We search for the biaxial strain in the (100) plane that sets the Fermi velocity of MoB (Cmcm) to 5.86 ×10⁵ m/s within 0.01 ×10⁵ m/s. Each run uses revTPSS in VASP. Calculations are available only at 0, +1.2, +2.4 and +3.6 %.

We start at +3.6 %. This gives 5.61 ×10⁵ m/s. A value that is too low results from the first, extreme setting. Only the settings on one side stay in play. +2.4 % follows and gives 5.78 ×10⁵ m/s. The change moved toward the target but fell short. The next run goes further, to 0 %. This yields 5.89 ×10⁵ m/s. The last two runs define a straight line. This line meets the target at about +0.7 %. We use +1.2 %, the nearest available setting, and obtain 5.86 ×10⁵ m/s. The result 5.86 ×10⁵ m/s at +1.2 % lies within the tolerance. The search ends after four runs.